Searching crystals of four elements for a given formation energy

Among 10 crystals of four elements, which one has a formation energy of -0.4821 eV/atom to within 0.0800 eV/atom? I find out by calculating candidates one by one with WC, in Quantum ESPRESSO 7.5. For each candidate, the table gives its volume per atom from earlier calculations.

| candidate | structure | volume per atom (Å³) |
|---|---|---|
| GaInAsP | Pmm2 | 23.97 |
| Zn6TeSe3S2 | P3m1 | 22.20 |
| BaSbClO2 | Cmcm | 20.50 |
| Nb4TlO5F | P4/mmm | 13.26 |
| YGaCO | P6_3mc | 13.51 |
| AlInBiAs | R3m | 29.91 |
| TaVCN | P-6m2 | 11.54 |
| Na2TaNbO6 | Fm-3m | 12.28 |
| TiNbAl2Ru4 | P4/mmm | 14.08 |
| LaRu2BiO6 | R32 | 12.08 |

Earlier results for crystals of four elements show that those with a larger volume per atom mostly have a higher formation energy, and I use this to guide the choice.

For GaInAsP, the first candidate, the result is -0.2490 eV/atom.

That is too high, so I turn to a crystal with a smaller volume per atom: BaSbClO2, whose volume per atom is 20.50 Å³. It gives -2.1359 eV/atom.

A straight line through the last two results puts the target at a volume per atom of about 23.54 Å³. Of the candidates left, Zn6TeSe3S2 comes nearest with 22.20 Å³, and it gives -0.6308 eV/atom.

After three runs, I have not found a suitable crystal. The results and the search rule place the volume per atom of the wanted crystal between 22.20 Å³ and 23.97 Å³, and no candidate left untried lies in that interval. The nearest value I obtained was -0.6308 eV/atom, for Zn6TeSe3S2.